We look among 11 crystals that contain niobium for a shear modulus of 98.4 GPa, within 4.0 GPa. The shear modulus is computed for a single candidate at a time, using PET-OMat-S in UPET 0.3.1. Earlier calculations supply one number per candidate: its volume per atom. The table gives these numbers.

| candidate | structure | volume per atom (Å³) |
|---|---|---|
| Hf3Nb3C2N4 | C2/m | 11.6 |
| Nb6CN2 | P-31m | 14.0 |
| Ti2NbSiC2 | P-6m2 | 12.5 |
| ZrTi3Nb2N6 | P3m1 | 10.5 |
| TaNb2PdSi4 | Pm | 15.6 |
| HfTaNbN3 | P2_1/m | 11.2 |
| ZrTaNbN3 | P3m1 | 11.3 |
| Nb5Mo3 | R32 | 17.7 |
| NbTeO | Pmn2_1 | 18.5 |
| TaNb4N5 | Amm2 | 11.1 |
| NbMoSi2Ge2 | F222 | 15.1 |

Earlier results give a useful hint, at least for crystals that contain niobium. The volumes per atom and shear moduli mostly move in opposite directions. So a candidate with a larger volume per atom likely has a lower shear modulus.

For TaNb2PdSi4, the first candidate, the shear modulus is 52.5 GPa. To bring the value up, we need a smaller volume per atom. Ti2NbSiC2 has 12.5 Å³ and gives 127.2 GPa. A straight line through the last two results puts the target at a volume per atom of about 13.7 Å³. Of the crystals left, Nb6CN2 comes closest, at 14.0 Å³. It gives 96.6 GPa. This crystal is the one that was sought, and the search stops.